## Biaxial strain in the (001) plane as a control parameter for the volume per atom of MgAl2 (cubic Laves)

The biaxial strain in the (001) plane at which the volume per atom of MgAl2 (cubic Laves) reaches 19.224 Å³, within 0.020 Å³, was determined from MEAM calculations performed with LAMMPS. The available settings are restricted to -0.75, 0, +0.75 and +1.5 %.

A value of 19.097 Å³ resulted from the initial run at +0.75 %.

The value obtained so far was too low. Since stretching a crystal usually gives it more volume, the search moved to +1.5 %, which gave 19.224 Å³.

The target is thus reached at +1.5 %, with 19.224 Å³, after two runs in total.